Task: find the thickness of a film with (010) faces that brings the mean nearest-neighbour distance of Zn4TeSeS2 (Cm) to 2.308 Å. The result may deviate by 0.002 Å. We compute with PET-MAD-S 1.6+D3(BJ) in UPET. Only the following settings can be computed: 4, 6.1, 8.1 and 10.1 Å.

A run at 6.1 Å comes first. It returns 2.335 Å. This is too high. One run does not show which way to go. A second run at 4 Å gives 2.309 Å. This is within the tolerance. The search ends.